A survey of crystals of space group R3 for a prescribed band gap

Among 12 crystals of space group R3, a crystal is sought with a band gap of 3.13 eV, within a tolerance of 0.20 eV. The band gap of each candidate is calculated in turn with LDA, using CP2K. The structures used here are those obtained from a previous relaxation with PBEsol.

Each candidate is listed below with its mean atomic mass, which does not need to be calculated.

```
candidate   mean atomic mass (u)
MnFeBiSbO6                  53.8
Cu2SiGeO6                   32.4
ScFeBi2O6                   61.5
AlFeBi2O6                   59.7
Sc3AlO6                     25.8
Si7Sn                       39.4
YAl3O6                      26.6
Ti2MnSnO6                   36.5
ScGa3O6                     35.0
LaScFeBiO6                  54.5
YScIn2O6                    45.9
Mg2ZrTiO6                   28.4
```

Among crystals of space group R3, a higher mean atomic mass has in earlier results mostly gone together with a smaller band gap. The search draws on this tendency. The first candidate is Si7Sn, for which the band gap comes out as 0.00 eV. To raise the result, the search moves to a lower mean atomic mass, selecting Sc3AlO6 (25.8 u). The value obtained is 4.30 eV. A straight line through the last two results places the target at a mean atomic mass of about 29.5 u. Of the remaining candidates, Mg2ZrTiO6 comes closest, with 28.4 u, and gives 3.20 eV. The result matches the target of 3.13 eV, so this crystal is the one sought.